**Selecting from crystals that contain sulfur by band gap**

Calculations with LDA in Quantum ESPRESSO are used to find which of 14 crystals that contain sulfur has a band gap of 0.985 eV to within 0.040 eV, treating one candidate at a time. Prior to these calculations, the structures had been relaxed with r2SCAN+rVV10.

The following table lists the candidates with their previously known mean atomic mass.

```
candidate	mean atomic mass (u)
PdGeS3 (C2/m)	55
WS2 (CdI2 type)	83
BS (R-3m)	21
WS2 (R3m)	83
PdSiS3 (C2/m)	46
Sn4Te2Se3S2O (Pm)	87
WSeS (Pm)	98
Cr2SI2O (Pmm2)	68
W2TeSe2S (Pm)	114
Ge4Se3S (Cc)	70
Mo2TeS3 (P3m1)	69
Ge4Se3S (Pm)	70
GeSnS2 (Pmc2_1)	64
Pd2SiGeS6 (Cm)	51
```

Among crystals that contain sulfur, earlier results indicate that a higher mean atomic mass mostly goes with a smaller band gap. The search uses this as a guide.

1. The first crystal taken up is Ge4Se3S (Pm), and its band gap is found to be 0.856 eV.
2. To bring the result up, a candidate with a lower mean atomic mass is needed. The next calculation is for GeSnS2, with a mean atomic mass of 64 u, and gives 0.810 eV.
3. The result for GeSnS2 moved away from the target, contrary to the rule of thumb, which shows that the mean atomic mass is not the only factor. The search continues. Since the value falls short of the target, the next candidate should have a lower mean atomic mass. The calculation for Pd2SiGeS6, whose mean atomic mass is 51 u, gives 1.052 eV.
4. From the last two results, a straight line gives a mean atomic mass of about 55 u as the estimate for the target. The candidate closest to it among those remaining is PdGeS3 (55 u), for which the calculation gives 1.006 eV.

This crystal is therefore the one sought, and the search ends here.